The question addressed here is which biaxial strain in its plane gives Bi2TeSe2 (single layer) a band gap of 1.13 eV, with a tolerance of 0.01 eV. The answer is obtained from WC calculations in FLEUR. The geometries were taken from an earlier relaxation carried out with LDA. Calculations are available only at the following settings: -1.6, -0.8, 0, +0.8 and +1.6 %.

A first calculation is carried out at +0.8 %. It gives 1.06 eV. This is too low. Since a single run does not show in which direction to move, a second run is made at -0.8 %, giving 1.18 eV.

A straight line through the last two runs reaches the target at about -0.13 %. The nearest available setting is 0 %, which gives 1.13 eV. This is sufficiently close to 1.13 eV, and the search concludes at this point.